Target: minimum direct gap of KScTi2O6 (I-42m) equal to 2.231 eV within 0.009 eV, varying pressure. Method PBEsol, code GPAW. The setting can only take the values 0, 3, 6 and 12 GPa.

First run, at 0 GPa: 2.061 eV. Result of the first run is too low, and it was taken at the outermost setting. The search therefore continues on the only side left, with 3 GPa, giving 2.107 eV. The last two runs, joined by a straight line, reach the target at roughly 11.1 GPa. At 12 GPa, the nearest possible setting, the result is 2.232 eV. This meets the target within the tolerance. Total: three runs.